Calculations with PW91 in SIESTA are made for one candidate at a time to find which of 13 crystals that contain nitrogen has a minimum direct gap of 3.282 eV to within 0.100 eV. Relaxation of the structures had been done separately with PBEsol.

The table below gives the mean atomic mass of every candidate, known in advance.

| candidate | mean atomic mass (u) |
|---|---|
| Y3InN4 (C2/m) | 54.7 |
| Sr3AsN (Pnma) | 70.4 |
| Al3InN4 (C2/m) | 31.5 |
| AlIn4BN6 (P3m1) | 48.4 |
| AlGa4BN6 (P3m1) | 33.4 |
| Sc2AlGaN4 (R3m) | 30.3 |
| Si3N4 (P31c) | 20.0 |
| BaNi2N2O8 (R-3) | 31.6 |
| ScAlGaN3 (I4mm) | 30.6 |
| Si3Ge3N8 (P-6) | 29.6 |
| GaB2PN2 (Cm) | 25.1 |
| Ga3InN4 (C2/m) | 47.5 |
| GaAlN2 (Pm) | 31.2 |

Among crystals that contain nitrogen, a higher mean atomic mass has mostly gone with a smaller minimum direct gap in earlier results, and the search uses this to choose the next candidate.

Starting with AlIn4BN6, the calculated minimum direct gap is 0.229 eV. The value falls short of the target. Next is Si3N4, which has a lower mean atomic mass (20.0 u). Result: 4.700 eV. By a linear estimate the target corresponds to a mean atomic mass of about 29.0 u. The nearest remaining candidate, Si3Ge3N8 (29.6 u), gives 3.287 eV. The value agrees with 3.282 eV within tolerance, which identifies this crystal as the one being searched for.